Calculations with PBEsol in GPAW 26.7.0 were used to find the biaxial strain in the (0001) plane that brings the mean nearest-neighbour distance of TaSiC2 (P3m1) to 1.9584 Å within 0.0006 Å. The computed settings are restricted to 0, +1, +2 and +3 %.

At +1 %, the first calculation yields 1.9630 Å. It is known that stretching a crystal usually moves its atoms apart. As the value so far is too high, the next run used 0 % and yielded 1.9587 Å. The deviation from the target of 1.9584 Å is within the tolerance, and the search ends after two runs.